The task: find the pressure that gives Hf3Nb2C5 (R-3m) a lattice parameter c of 39.3878 Å, within 0.0200 Å. We calculate with r2SCAN in VASP 6.6.1. Our data set gives results at 0, 2.5, 5 and 10 GPa only.

At 0 GPa the calculation gives 39.6032 Å.

Physics points the way here: pressure usually shortens the lattice parameters. With the value too high, we pick 2.5 GPa. The result is 39.4869 Å.

The linear estimate from the last two runs is about 4.6 GPa. The nearest setting we can use is 5 GPa. The result is 39.3742 Å.

This meets the target of 39.3878 Å. The search ends.